The Fermi velocity of NiCuRu (Fmm2) as a function of pressure

The target is a Fermi velocity of 2.590 ×10⁵ m/s for NiCuRu (Fmm2), within 0.010 ×10⁵ m/s. We calculate with LDA in SIESTA to locate the pressure that gives it. A relaxation with PBE precedes these calculations and fixes the structures. Runs are available at 0, 5, 10 and 15 GPa and at no other setting.

At 5 GPa, the first calculation yields 2.689 ×10⁵ m/s. Too high so far. Lacking a direction from a single run, we calculate at 10 GPa and obtain 2.765 ×10⁵ m/s.

The last two runs define a straight line that hits the target at about -1.5 GPa. We calculate at the nearest available setting, 0 GPa, which gives 2.596 ×10⁵ m/s. This is within the tolerance, so the search ends.